At which pressure does the density of GaN (wurtzite) reach 6.054 g/cm³, within 0.010 g/cm³? This is answered here by calculations with Stillinger-Weber in LAMMPS. The data set covers the settings 0, 2.5, 5 and 7.5 GPa and no others.

The search starts at 5 GPa, and the value there is 6.198 g/cm³.

Because pressure raises the density, a result that is too high tells us which side to search on. The next run uses 2.5 GPa and gives 6.127 g/cm³.

From the last two runs, a linear estimate places the target at roughly -0.1 GPa. The next run is at 0 GPa, the closest available setting, and yields 6.054 g/cm³.

The run at 0 GPa gives 6.054 g/cm³, which meets the target. In total the search needed three runs.